We look for a density of 5.1 g/cm³, within 0.2 g/cm³, among 9 crystals that contain vanadium. Each candidate is calculated separately. The method is PBE, the program CP2K 2026.2.

The known values of the mean atomic mass are these:

```
candidate  structure  mean atomic mass (u)
VNiPd           Imm2                    72
V2WGe6          C222                    80
Ti3V3C2N4       C2/m                    31
TiTa2VC4        C2/m                    64
Y2VGaO7           Cm                    37
Nb3V3Fe2         R3m                    68
V4P2O          P-6m2                    40
TaVN2           P3m1                    65
Ti2VCN2         C2/m                    31
```

Among crystals that contain vanadium, a higher mean atomic mass mostly goes with a higher density. Earlier results show this. It guides our choice. Our first choice is V2WGe6. The calculated density is 8.7 g/cm³. The value is above the target. Next comes Y2VGaO7, whose mean atomic mass is lower at 37 u. The result is 4.2 g/cm³. This is too low. So we pick a crystal with a higher mean atomic mass: V4P2O, with 40 u. It gives 5.1 g/cm³. This is the crystal we want. It took three runs to find it.